Wanted is the biaxial strain in the (111) plane at which the volume per atom of Cu3Pt (Cu3Au type) comes to 12.61 Å³, give or take 0.02 Å³. The answer comes from calculations with r2SCAN in the unnamed plane-wave code. Results can be obtained at -0.75, 0, +0.75 and +1.5 % only.

The search begins at 0 %, which gives 12.51 Å³. So far the value is too low. It is known that stretching a crystal usually gives it more volume. This points to +1.5 % as the next setting. The result is 12.72 Å³. Joined by a straight line, the last two runs reach the target at about +0.71 %. So the next run is at +0.75 %, the nearest setting available. It gives 12.61 Å³. This lies within the tolerance. The search ends after three runs.